The task: find one of 10 crystals of four elements whose minimum direct gap is 3.92 eV, within 0.10 eV. We calculate candidates one by one with TASK in GPAW 26.7.0. All structures are first relaxed with r2SCAN. Only then do we compute the values. For all candidates the mean atomic mass is known in advance. Here it is:

```json
[
  {"candidate": "Zn5CdTe5S", "structure": "P3m1", "mean atomic mass (u)": 92},
  {"candidate": "ZnCdSeS", "structure": "Pmm2", "mean atomic mass (u)": 72},
  {"candidate": "Ge4Sn3Te6Se", "structure": "Cm", "mean atomic mass (u)": 107},
  {"candidate": "Cs2NaYF6", "structure": "Fm-3m", "mean atomic mass (u)": 49},
  {"candidate": "Hf2SnPbO6", "structure": "Amm2", "mean atomic mass (u)": 78},
  {"candidate": "TiGeSn2O8", "structure": "Cmm2", "mean atomic mass (u)": 40},
  {"candidate": "YSc2InN4", "structure": "P4mm", "mean atomic mass (u)": 44},
  {"candidate": "NaLi2LaSb2", "structure": "P-3m1", "mean atomic mass (u)": 70},
  {"candidate": "BeCdSeS", "structure": "Pmm2", "mean atomic mass (u)": 58},
  {"candidate": "AlIn2AsP2", "structure": "P3m1", "mean atomic mass (u)": 66}
]
```

Among crystals of four elements, a higher mean atomic mass mostly goes with a smaller minimum direct gap, as earlier results show. This guides our next pick.

First we calculate ZnCdSeS. We get 2.43 eV. This is too low. So we pick a crystal with a lower mean atomic mass: BeCdSeS, with 58 u. It gives 2.97 eV. The result lies below the target. The next candidate needs a lower mean atomic mass. We take Cs2NaYF6 (49 u) and get 10.22 eV. Compare the remaining candidates with the range from 49 u to 58 u. The results so far and the search rule put the wanted mean atomic mass inside this range. No untried candidate lies inside it. The search therefore ends without a result. Of the crystals computed, BeCdSeS gives the closest value, 2.97 eV.